## Biaxial strain in the (010) plane required for a target density in Ge5C7 (Cm)

Calculations with r2SCAN in the unnamed plane-wave code were used to find the biaxial strain in the (010) plane at which the density of Ge5C7 (Cm) came to 5.08 g/cm³, to within 0.01 g/cm³. Runs were available for -2.25, -1.5, -0.75 and 0 %, and only for these.

A first run was made at 0 %. It gave 5.03 g/cm³. −0.75 % was run next and gave 5.08 g/cm³. It lay on the side indicated by physics, since stretching a crystal usually lowers its density and the value so far had been too low. The result lay within the tolerance of the target, so no further runs were made.